Using SevenNet-l3i5 in SevenNet, I calculate the maximum zone-centre phonon frequency without LO shift of one candidate at a time, looking among 11 crystals with the fluorite structure for a value of 1253 cm⁻¹ within 40 cm⁻¹. Earlier calculations supply the following mean nearest-neighbour distances for the candidates.

```
candidate  mean nearest-neighbour distance (Å)
ZrS2                                    2.7290
RuSi2                                   2.4630
ZrO2                                    2.2296
CrH2                                    1.7785
AcH2                                    2.5579
NiCu2                                   2.3748
LaH2                                    2.4486
LuH2                                    2.1750
ZrSe2                                   2.8739
MnSi2                                   2.3868
AlMo2                                   2.6190
```

Among crystals with the fluorite structure, a larger mean nearest-neighbour distance has mostly gone with a lower maximum zone-centre phonon frequency without LO shift in earlier results. This guides which candidate I try next.

The first candidate is RuSi2, and its maximum zone-centre phonon frequency without LO shift comes out as 271 cm⁻¹.

Too low. I pick CrH2, with a smaller mean nearest-neighbour distance of 1.7785 Å, and get 1322 cm⁻¹.

The result is above the target. Next is LuH2, whose mean nearest-neighbour distance is larger at 2.1750 Å. It gives 1252 cm⁻¹.

This crystal fits the requirement. Search complete.